We calculate the longitudinal speed of sound of 12 crystals that contain zirconium one after another, with r2SCAN in VASP 6.6.1, until one lands within 0.10 km/s of 6.06 km/s. Earlier calculations supply the mean nearest-neighbour distances listed here for all candidates.

```
candidate,structure,mean nearest-neighbour distance (Å)
ZrRu,CsCl type,2.824
Zr3Pd5,P4/mmm,2.799
ZrAlCu2,Heusler,2.686
ZrCoAs,half-Heusler,2.513
ZrPt3,Cu3Au type,2.846
LuZrHf2,Pmm2,3.172
Zr3HfN4,Pm-3m,2.284
ZrCr2,cubic Laves,2.652
ZrHfN2,P4/mmm,2.274
Zr3GeO8,Cmmm,1.990
ZrW2,cubic Laves,2.855
ZrTaC2,R-3m,2.269
```

Among crystals that contain zirconium, earlier results show that a larger mean nearest-neighbour distance mostly goes with a lower longitudinal speed of sound. This guides the choice.

For Zr3Pd5, the first candidate, the calculation gives 4.88 km/s. That is too low, so the next candidate has a smaller mean nearest-neighbour distance: ZrCoAs, at 2.513 Å. It gives 6.08 km/s. This is the crystal sought. The search takes two runs in all.